**Matching a required change in volume per atom within indium-doped crystals**

Which of 11 indium-doped crystals has a change in volume per atom of 1.5 % within 0.1 %? Candidates are calculated one at a time with SevenNet-0 in SevenNet. For each candidate, distance to the site's neighbours is already available from earlier calculations:

```
candidate  crystal structure                      defect  mean distance to neighbours (Å)
Sn3PbTe4                Cmmm  In-doped, cell of 32 atoms                             3.17
GeSn             zinc blende  In-doped, cell of 32 atoms                             2.68
Ge                  P4_32_12  In-doped, cell of 24 atoms                             3.00
MgRh2O4               spinel  In-doped, cell of 56 atoms                             2.13
Si5Sn3                   R3m  In-doped, cell of 32 atoms                             2.65
ZnGeP2                 I-42d  In-doped, cell of 40 atoms                             2.54
TiRuO4                  Cmmm  In-doped, cell of 24 atoms                             2.15
CuBC4N4                P-43m  In-doped, cell of 40 atoms                             2.12
MgO                rock salt  In-doped, cell of 32 atoms                             2.31
NiSi2               fluorite  In-doped, cell of 24 atoms                             2.48
Si3Ge2                  R-3m  In-doped, cell of 30 atoms                             2.59
```

Among indium-doped crystals, distance to the site's neighbours and change in volume per atom mostly move in opposite directions in earlier results: a larger distance to the site's neighbours goes with a smaller change in volume per atom. The search uses this.

1. Starting with In-doped Sn3PbTe4, the calculated change in volume per atom is -0.2 %.
2. The last value is too low. Moving to a smaller distance to the site's neighbours, the next candidate is In-doped Si5Sn3, with 2.65 Å. It gives 0.1 %.
3. To raise the value, a crystal with a smaller distance to the site's neighbours is taken: In-doped MgO, at 2.31 Å. Its result is 4.7 %.
4. Joining the last two results by a straight line gives a distance to the site's neighbours of roughly 2.55 Å for the target. The closest candidate left is In-doped ZnGeP2, with 2.54 Å. It gives 1.5 %.

This crystal is the one sought. The search is complete.